**A search of films with (110) faces for a given maximum atomic spin moment**

The task is to find, among 13 films with (110) faces, one with a maximum atomic spin moment of 0.8 μB, within 0.1 μB. Candidates are calculated one by one with PBE in Quantum ESPRESSO.

The table lists the density of states near the Fermi level of each candidate from earlier calculations.

```
candidate       crystal structure                     film  DOS within 0.2 eV of the Fermi level (states/eV per atom)
Co2Rh3Re5(110)                  –  10 Å, Co at the surface                                                        1.3
Mn2ZnAl(110)               P4/mmm                    5.8 Å                                                        0.7
MnCoSb(110)          half-Heusler                    4.1 Å                                                        0.9
VCo2Si(110)               Heusler                    4.0 Å                                                        0.9
Fe3Ni2(110)                I4/mmm                    3.5 Å                                                        1.1
FePd(110)                  P4/mmm                    9.6 Å                                                        0.9
TiTaCoRu(110)                P4mm                    6.5 Å                                                        0.8
MnAl2Cu(110)               P4/mmm                    6.0 Å                                                        0.5
CoNiB(110)                   Fmmm                    5.4 Å                                                        1.1
CoNi2Cu(110)                 P4mm                    7.1 Å                                                        1.4
Ni(110)                         –   9 Å, Ni at the surface                                                        1.9
Fe2NiCu(110)               P4/mmm                    7.1 Å                                                        0.8
MnAlCoCu(110)                P4mm                    6.3 Å                                                        0.6
```

The choice is guided by earlier results. For films with (110) faces, a higher density of states near the Fermi level mostly means a smaller maximum atomic spin moment.

The search begins with Fe2NiCu(110). The result is 2.9 μB. Too high. Next comes CoNi2Cu(110), whose density of states near the Fermi level is higher at 1.4 states/eV per atom. Its result is 2.0 μB. This is too high. The next candidate should have a higher density of states near the Fermi level. Ni(110), at 1.9 states/eV per atom, gives 0.8 μB. This crystal meets the target. No further candidates are needed.